We search 14 crystals of space group R3m for an elastic constant C12 of 40.5 GPa within 2.0 GPa, computing one candidate at a time with PBE in VASP.

Previous calculations supply the mean nearest-neighbour distance of all candidates, listed below.

| candidate | mean nearest-neighbour distance (Å) |
|---|---|
| Rb2PtBr3Cl3 | 2.702 |
| CsRbCl2O6 | 1.840 |
| CsScPBr | 2.925 |
| Si6SnC | 2.178 |
| GaCuPCl | 2.304 |
| MgCd4Se5 | 2.657 |
| Ta3C2 | 2.181 |
| BaTiO3 | 2.058 |
| GaAlAs2 | 2.484 |
| BeHgS2 | 2.214 |
| Ga2AsP | 2.412 |
| GaAlSb2 | 2.694 |
| AgSbS2 | 2.582 |
| Al3Ga2SbAs4 | 2.502 |

For crystals of space group R3m, previous calculations show that mean nearest-neighbour distance and elastic constant C12 mostly move in opposite directions. A larger mean nearest-neighbour distance thus points to a lower elastic constant C12, and we choose accordingly. The first candidate is GaAlAs2, and its elastic constant C12 comes out as 37.7 GPa. The result lies below the target. You move to a smaller mean nearest-neighbour distance and pick Ga2AsP (2.412 Å), which yields 37.5 GPa. The result for Ga2AsP moves away from the target, against the rule of thumb, so the mean nearest-neighbour distance is not all that counts. The search continues. Since the value falls short of the target, GaCuPCl comes next, with a smaller mean nearest-neighbour distance of 2.304 Å. It gives 36.3 GPa. GaCuPCl goes against the rule of thumb and takes the value further from the target. Clearly the mean nearest-neighbour distance alone does not decide, and you carry on. Since the value falls short of the target, BeHgS2 comes next, with a smaller mean nearest-neighbour distance of 2.214 Å. It gives 39.5 GPa. That matches the target of 40.5 GPa, and the search ends after four runs.